**Determination of the strain along [100] under uniaxial stress that gave MgZnGeO4 (Imma) the wanted uniaxial stress**

Calculations with rigid-ion Morse in LAMMPS were run to find the strain along [100] under uniaxial stress that brought the uniaxial stress of MgZnGeO4 (Imma) to -2.53 GPa within 0.50 GPa. The calculations could be set up at -2, -1, +1 and +2 % and at no other settings.

A first calculation at -2 % returned -5.80 GPa.

It was known that more stretching needs more tensile stress. As the current value was too low, the search moved to -1 %, which gave -2.80 GPa.

The tolerance was met, and the search ended here.